The task is to find which of 12 crystals that contain nitrogen has a Young's modulus of 203.84 GPa, within 10.00 GPa. We shall calculate the Young's modulus with PBE in the unnamed plane-wave code, taking one candidate after another.

Earlier calculations give the formation energy for every candidate, as shown here.

```json
[
  {"candidate": "Ta2N", "structure": "P-31m", "formation energy (eV/atom)": -0.9062},
  {"candidate": "HfGe5N8", "structure": "Pm", "formation energy (eV/atom)": -0.1909},
  {"candidate": "NbN", "structure": "WC type", "formation energy (eV/atom)": -1.1360},
  {"candidate": "ZrHfCrN3", "structure": "I4mm", "formation energy (eV/atom)": -1.2600},
  {"candidate": "Hf3TiC2N2", "structure": "P4mm", "formation energy (eV/atom)": -1.3305},
  {"candidate": "AlGa5N6", "structure": "Cm", "formation energy (eV/atom)": -0.5956},
  {"candidate": "YInB2N4", "structure": "Cm", "formation energy (eV/atom)": -0.4022},
  {"candidate": "YAlInN3", "structure": "P-3m1", "formation energy (eV/atom)": -0.6700},
  {"candidate": "Mg4Si3SnN8", "structure": "P3m1", "formation energy (eV/atom)": -0.6529},
  {"candidate": "HfN", "structure": "rock salt", "formation energy (eV/atom)": -1.6547},
  {"candidate": "In3BN4", "structure": "Cmc2_1", "formation energy (eV/atom)": 0.1266},
  {"candidate": "Si3Ge2SnN8", "structure": "Pm", "formation energy (eV/atom)": -0.3875}
]
```

In earlier results for crystals that contain nitrogen, the formation energy and the Young's modulus mostly move in opposite directions, with a higher formation energy going with a lower Young's modulus. This tells us which candidate to pick.

We start with Hf3TiC2N2, whose Young's modulus comes out as 449.34 GPa. That is too high, so we pick a crystal with a higher formation energy: Si3Ge2SnN8, whose formation energy is -0.3875 eV/atom. It gives 204.58 GPa. The result is near enough to 203.84 GPa, and this crystal is the one we wanted.